This search looks for the strain along [0001] under uniaxial stress that gives Ta3WC4 (R-3m) a density of 14.713 g/cm³, within 0.010 g/cm³. Each run is a calculation with PET-MAD-S 1.6 in UPET. Runs were possible at a fixed set of values, namely -2, -1, 0, +1 and +2 %.

The first run, at −1 %, gives 14.807 g/cm³.

So far the value is too high. Physics tells us that stretching a crystal usually lowers its density. That points the search toward 0 %. The run there gives 14.757 g/cm³.

Drawing a straight line through the last two results points to about +0.9 %. The closest setting we can use is +1 %. It gives 14.711 g/cm³.

This meets the target closely enough, and the search ends.